You want to know what pressure brings the mean nearest-neighbour distance of ScB2 (P6/mmm) to 2.0304 Å, give or take 0.0020 Å. I find out with PBE in GPAW. I can run the calculations at 0, 3, 6 and 12 GPa and at no other settings.

I start at 0 GPa and get 2.0502 Å. The value so far is too high. Since pressure usually brings the atoms closer together, I move to 3 GPa, which gives 2.0403 Å. From the last two runs, a linear estimate gives about 6.0 GPa. The nearest available setting is 6 GPa, and there I get 2.0310 Å. This meets the target 2.0304 Å within the tolerance, so no further runs are needed.